A search was made for the pressure at which the minimum direct gap of CsPbI3 (cubic perovskite) equals 0.962 eV to within 0.040 eV, using PBE+D3(BJ) as implemented in CP2K. Calculations are available only at 0, 1, 2 and 4 GPa, so the search is confined to these settings.

The value obtained at 0 GPa, the starting point, is 1.066 eV.

With the first run placed at one end of the range of settings and its result too high, the remaining candidates all lay on one side, and the following run, at 2 GPa, gave 0.703 eV.

A linear estimate based on the two most recent runs places the target near 0.6 GPa, so the next calculation is made at 1 GPa, the closest available setting. It yields 0.877 eV.

The search thus closes without a match. The results at 0 GPa and 1 GPa lie on either side of the target of 0.962 eV, with 1 GPa the nearer at 0.877 eV, but neither is within the tolerance. Joining the two results by a straight line puts the target at approximately 0.6 GPa.